This search targets a density of 10.52 g/cm³ (within 0.20 g/cm³) among 15 crystals of three elements. I calculate candidates one by one with LDA in GPAW. The following table lists the mean atomic mass of all candidates, which is known beforehand.

| candidate | mean atomic mass (u) |
|---|---|
| Ta2PC (P6_3/mmc) | 101.22 |
| Mg3HgTe4 (P-43m) | 97.99 |
| ZnHgSe2 (P3m1) | 105.98 |
| NbCo2Rh (P4/mmm) | 78.42 |
| Cu3AsS4 (Pmn2_1) | 49.23 |
| Cd4SeS3 (P3m1) | 78.10 |
| CeRh3B (Pm-3m) | 91.93 |
| GaIn3N4 (P-4m2) | 58.78 |
| CaZn2O3 (P3m1) | 36.47 |
| WMoSi4 (C2/m) | 65.36 |
| Al2CdSe4 (I-4) | 68.89 |
| BaLiP (P-6m2) | 58.41 |
| MgHg2Te3 (I-4m2) | 134.71 |
| Mo2SeS3 (P3m1) | 61.18 |
| SrAg2Si2 (I4/mmm) | 71.91 |

Since earlier results for crystals of three elements mostly pair a higher mean atomic mass with a higher density, I use the mean atomic mass to pick which candidate to try.

For the first candidate, WMoSi4, the calculation gives 8.27 g/cm³. With the result below the target, I move to CeRh3B, whose mean atomic mass of 91.93 u is higher. The calculation gives 10.62 g/cm³. This crystal matches the target of 10.52 g/cm³ within the tolerance, so it is the one I was looking for. The search took two runs.